This section describes a search: at which strain along [110] under uniaxial stress does the transverse strain of Ga4SbAs3 (P-43m) come to -0.747 %, within 0.070 %? The calculations were done with PBEsol, using VASP 6.6.1. Only the settings -3, -1.5, +1.5 and +3 % can be computed, and the search is restricted to these values.

A first run at -3 % yields 0.712 %. The result so far is too high, and a crystal that is stretched in one direction usually shrinks across it. On that basis the search continues with +1.5 %, which returns -0.361 %.

Drawing a straight line through the last two results, we expect the target at about +3.1 %. The nearest setting we can use is +3 %, and it gives -0.713 %. Since this is within the tolerance, we stop here.

The table below lists all of the runs described above, in the order in which they were made.

| strain (%) | transverse strain (%) |
|---|---|
| -3 | 0.712 |
| 1.5 | -0.361 |
| 3 | -0.713 |